The task is to find, among 10 films with (100) faces that contain oxygen, one with an ionisation energy of 6.3 eV ± 0.1 eV. Candidates are calculated one after another with HSE06 in the unnamed code. The band gap of each candidate is known from earlier calculations and is listed in the table below.

| candidate | crystal structure | film | band gap (eV) |
|---|---|---|---|
| Pb3O4(100) | Pbam | 10.2 Å | 2.4 |
| ZnGeO3(100) | Pnma | 10.1 Å | 3.4 |
| Ga2O3(100) | Pbcn | 14.7 Å | 4.1 |
| Sr2ZnCu2S2O2(100) | I4/mmm | 4.0 Å | 1.1 |
| Ca2PtO4(100) | Pbam | 8.6 Å | 1.5 |
| ScZrTaO6(100) | P4_2nm | 4.8 Å | 5.5 |
| SrO2(100) | Cmcm | 12.9 Å | 3.9 |
| Zn2GaNO2(100) | Cmc2_1 | 9.6 Å | 2.9 |
| HfO2(100) | P2_1/c | 5.0 Å | 5.2 |
| Bi2SO2(100) | Pnnm | 3.8 Å | 2.5 |

The choice of candidates is guided by a trend seen in earlier results for films with (100) faces that contain oxygen: where the band gap is larger, the ionisation energy is mostly higher as well.

Starting with Bi2SO2(100), the calculated ionisation energy is 5.5 eV. The result lies below the target, which points to a larger band gap. The next candidate is Zn2GaNO2(100), with 2.9 eV, and it gives 6.3 eV. This value satisfies the tolerance, and the search among the crystals stops with this one.